Which of these 11 crystals of three elements reaches a maximum lasting d-shell moment of 0.40 μB (within 0.08 μB)? We check one candidate after another with PBEsol+DMFT calculations in w2dynamics. The structures used here come from an earlier relaxation with r2SCAN. The calculations assume a paramagnet at 600 K.

Here is the maximum instantaneous d-shell moment of each candidate, taken from earlier calculations.

```
candidate  structure  max. instantaneous moment of a d shell (μB)
Co2SiGe3       Pn-3m                                         1.31
TiTa2Si6        C222                                         1.63
TaAlCo2      Heusler                                         1.46
Nb2AlC          R-3m                                         1.70
CaVO3           Pnma                                         1.57
Ti3AsO2        P-3m1                                         1.59
Ta4NiPt         I422                                         1.08
TiV3Mn8        P-4m2                                         2.03
SrFeO2        P4/mmm                                         3.84
NbCu6Mo       P4/mmm                                         1.87
InFe6Pb5        Imm2                                         2.45
```

For crystals of three elements, earlier results suggest that the maximum instantaneous d-shell moment and the maximum lasting d-shell moment tend to rise together: a larger maximum instantaneous d-shell moment mostly means a larger maximum lasting d-shell moment. That guides which candidate to try.

The first candidate, Nb2AlC, gives 0.10 μB. The result is below the target, so we move to a larger maximum instantaneous d-shell moment and try NbCu6Mo, at 1.87 μB. It gives 0.24 μB. From the last two results, a straight line suggests a maximum instantaneous d-shell moment of about 2.06 μB. Among the remaining crystals, TiV3Mn8 with 2.03 μB is closest. It gives 0.46 μB. This is close enough to the target of 0.40 μB, so the search ends with this crystal after three runs.